Share of In replaced by Ga needed for a target Debye temperature in In4SbP3 (P-43m)

Target: Debye temperature of In4SbP3 (P-43m) at 270.4 K ± 4.0 K. Variable: share of In replaced by Ga. Method PBE, program VASP. Runs are available only at 0, 25, 50 and 75 %.

Start at 50 %. Result: 295.2 K. High by more than the tolerance. Second point at 75 %: 323.3 K. A line through the last two results gives about 28 %. Nearest setting is 25 %, result 270.6 K. This is within the tolerance around the target of 270.4 K, so the search ends here after three runs.